This page tracks a search for the biaxial strain in the (0001) plane that brings the volume per atom of Si5PbN8 (R-3m) to 9.686 Å³ within 0.040 Å³, with each run done in VASP at the PBE level. The calculations can only be carried out at 0, +1.5, +3 and +4.5 %, so the answer has to come from among these settings.

The search begins at +1.5 %, where the value is 9.900 Å³.
Our current value is too high. Physics points the way here: stretching a crystal usually gives it more volume. Following that, we moved to 0 % and obtained 9.668 Å³.
At 0 % we obtain 9.668 Å³, close enough to 9.686 Å³, and the search stops after two runs.
Between the runs, the value of 9.686 Å³ would be hit exactly at around +0.12 %.